Target volume per atom of Al3GaO6 (Cm): scan over share of Al replaced by In

We searched for the share of Al replaced by In that brought the volume per atom of Al3GaO6 (Cm) to 9.8 Å³, within 0.2 Å³, using MACE-MPA-0 calculations in MACE. Calculations were possible only at 0, 33.3, 66.7 and 100 %, so the search was restricted to these settings.

We started at 100 %, which gave 13.8 Å³. The opening run sat at one end of the range of settings, and its result was too high. That left settings on one side only, and the run at 33.3 % that followed gave 11.0 Å³. The last two runs, joined by a straight line, pointed to about 5 %. The next run was therefore made at 0 %, the nearest available setting, and gave 9.9 Å³. That result was close enough to 9.8 Å³, so the search stopped after three runs.